The task is to find which of 16 crystals of three elements has a bulk modulus of 36.14 GPa, within 3.00 GPa. We calculate the bulk modulus one candidate at a time with PBE+D3 in CP2K.

Earlier calculations supply the mean nearest-neighbour distance for every candidate. The table collects these values.

```
candidate	structure	mean nearest-neighbour distance (Å)
CsRbH2	R-3m	3.08
GaInS2	R3m	2.45
GaAlP2	P4/mmm	2.54
Al3AsP2	P3m1	2.39
SiSnC2	P6_3mc	1.96
GeSn2Sb	Cm	2.86
GeSn3C2	Imm2	2.29
SnPbBr6	R3	2.73
Zn2HgSe3	Immm	2.65
K4HF3	P4/mmm	2.69
In2SeS	P-3m1	2.61
RbNa3F4	Pm-3m	2.54
GaInS3	R3c	2.42
BaSeS	Cc	2.60
Lu2BiAs	R-3m	2.92
CdHgBr4	P-4m2	2.65
```

Earlier results for crystals of three elements show that a larger mean nearest-neighbour distance mostly goes with a lower bulk modulus. This guides the choice of the next candidate.

The first calculation, for SiSnC2, returns a bulk modulus of 157.71 GPa.

That is too high, so the next candidate has a larger mean nearest-neighbour distance: SnPbBr6, at 2.73 Å. It gives 13.49 GPa.

The straight line through the two latest results hits the target near a mean nearest-neighbour distance of 2.61 Å. In2SeS, at 2.61 Å, is the nearest remaining choice and returns 30.61 GPa.

Below target. Next comes BaSeS, with a smaller mean nearest-neighbour distance (2.60 Å), and the result is 34.34 GPa.

This crystal meets the target of 36.14 GPa, so the search ends after four runs.